For LaAl2BiO6 (R32), the biaxial strain in the (0001) plane is varied until the calculated minimum direct gap equals 2.97 eV within 0.01 eV. All runs use PBE in GPAW. Calculations are available only at the following settings: -4.5, -3, -1.5 and 0 %.

A first calculation at 0 % yields 2.73 eV. The opening run was placed at the end of the range and returned a value below the target. This leaves candidate settings on one side only. The run at −3 % follows and yields 2.97 eV. This is within the tolerance of the target, and the search ends.